Crystals of space group I-4m2: screening for a given formation energy

This page records a search among 14 crystals of space group I-4m2 for a formation energy of −1.011 eV/atom (tolerance 0.100 eV/atom). Calculations were done one by one with PBE in VASP.

This table gives the mean atomic mass of each candidate, known before the search.

```
candidate     mean atomic mass (u)
Li2NiAuO4                     41.7
GeBi2Te4                     143.0
GaPb                         138.5
HfSi2SnO8                     40.1
K3NaCu4Mo4N8                  44.5
B3PN2                         15.2
Al2GaAs2P                     50.8
GaIn4P5                       68.4
LaSc2AlN4                     39.0
CdHgTeSe                     129.9
TaAl2Ni                       73.4
LaGeAs                        95.5
SrZnGa2Pd                     79.8
HfTiSi2O8                     34.2
```

Among crystals of space group I-4m2, a higher mean atomic mass has mostly gone with a higher formation energy in earlier results, so I let that guide which candidate to try.

1. I started with TaAl2Ni, which gives −0.222 eV/atom.
2. Above the target, so I went to a lower mean atomic mass. LaSc2AlN4 (39.0 u) gives −1.174 eV/atom.
3. By a straight line through the two latest results, the target lies near a mean atomic mass of 44.9 u. So next is K3NaCu4Mo4N8, at 44.5 u: 0.069 eV/atom.
4. Since the result is above the target, I picked HfSi2SnO8, with a lower mean atomic mass of 40.1 u. Its result is −2.635 eV/atom.
5. That is too low, so next is a crystal with a higher mean atomic mass: Li2NiAuO4, with 41.7 u. It gives −0.947 eV/atom.

This crystal fits the target within the tolerance, and I stopped the search after five runs.